### Memo: which of the crystals that contain chlorine meets the wanted maximum zone-centre phonon frequency without LO shift

Goal: among 11 crystals that contain chlorine, find one with a maximum zone-centre phonon frequency without LO shift of 897.99 cm⁻¹ within 30.00 cm⁻¹. The maximum zone-centre phonon frequency without LO shift is computed with r2SCAN in GPAW 26.7.0 for one candidate after another. From earlier calculations I already have the volume per atom of every candidate. They are listed here.

```
candidate     structure  volume per atom (Å³)
LiCl           wurtzite                20.608
Rb2SnCl6          Fm-3m                28.990
CsCl          rock salt                42.700
BaHCl          P6_3/mmc                23.543
Rb2PbCl6          Fm-3m                29.985
CuCl        zinc blende                19.430
Ba2TlPCl2         P-6m2                35.055
SrHCl          P6_3/mmc                19.926
AgCl          rock salt                21.308
Cs2LiLuCl6        Fm-3m                28.179
RbCl          rock salt                35.819
```

Earlier results for crystals that contain chlorine show that those with a larger volume per atom mostly have a lower maximum zone-centre phonon frequency without LO shift. This relation guides the choice among the candidates. Starting with SrHCl, I obtain a maximum zone-centre phonon frequency without LO shift of 1025.78 cm⁻¹. Above the target, so next comes BaHCl, whose volume per atom is larger at 23.543 Å³. It gives 912.78 cm⁻¹. That matches the target of 897.99 cm⁻¹, and the search ends after two runs.